We look for the pressure at which SrCd3F8 (Pm-3m) has a density of 5.50 g/cm³, within 0.02 g/cm³. The runs use PET-OMat-S in UPET. The search is limited to 0, 2, 4, 6 and 8 GPa. Runs at other settings are not possible.

First run: 8 GPa, giving 5.95 g/cm³.

So far the result is too high. We know that pressure raises the density. This points to 6 GPa, which gives 5.84 g/cm³.

A straight line through the last two points gives about −0.2 GPa. The nearest available setting is 0 GPa. It yields 5.50 g/cm³.

This meets the target: 0 GPa gives 5.50 g/cm³. The search took three runs.